For Ba2Zr3PbO9 (P4/mmm), which pressure gives a minimum direct gap of 3.54 eV, within 0.01 eV? We answer this with calculations in the unnamed code, using PBEsol. A run may be requested at 0, 2.5, 5, 7.5 and 10 GPa, but not at any other setting.

A first calculation at 0 GPa yields 3.36 eV. With the first run already at an end of the range and its value too low, there was just one direction left to go. Moving that way to 2.5 GPa gave 3.43 eV. From the last two runs, a linear estimate places the target near 6.4 GPa. The run at 7.5 GPa, the nearest available, yields 3.54 eV. The value lies inside the tolerance, so the search finishes with three runs.